This memo tracks a search through 11 films with (110) faces for a work function of 3.31 eV, within 0.04 eV. Each candidate is run separately with vdW-DF-C09 in SIESTA 5.4.2.

The mean nearest-neighbour distance for each candidate is already known from earlier calculations:

| candidate | crystal structure | film | mean nearest-neighbour distance (Å) |
|---|---|---|---|
| Co5Mo4Si6(110) | – | 9 Å, Mo at the surface | 2.31 |
| V4Co5Si6(110) | – | 9 Å, V at the surface | 2.30 |
| TiNbAl2Ag4(110) | – | 8 Å, Nb at the surface | 2.72 |
| InNi2Sn(110) | Heusler | 6.7 Å | 2.65 |
| TiTaAl2Ag4(110) | – | 8 Å, Ta at the surface | 2.69 |
| CoSi2(110) | – | 9 Å, Si at the surface | 2.31 |
| V(110) | bcc | 8.4 Å | 2.47 |
| LiBi(110) | P4/mmm | 16.5 Å | 3.11 |
| MoSi2(110) | I4/mmm | 9.0 Å | 2.55 |
| Li4Cd2AgHg(110) | – | 9 Å, Hg at the surface | 2.81 |
| TiAl2Ag4W(110) | – | 8 Å, W at the surface | 2.69 |

For films with (110) faces, earlier results point to a trend: as the mean nearest-neighbour distance goes up, the work function mostly goes down. So a larger mean nearest-neighbour distance suggests a smaller work function, and we pick accordingly.

First up is Co5Mo4Si6(110), with a work function of 4.78 eV.

That is too high, so we move to a crystal with a larger mean nearest-neighbour distance: Li4Cd2AgHg(110), at 2.81 Å. It gives 3.29 eV.

So this is the one, and the search ends here.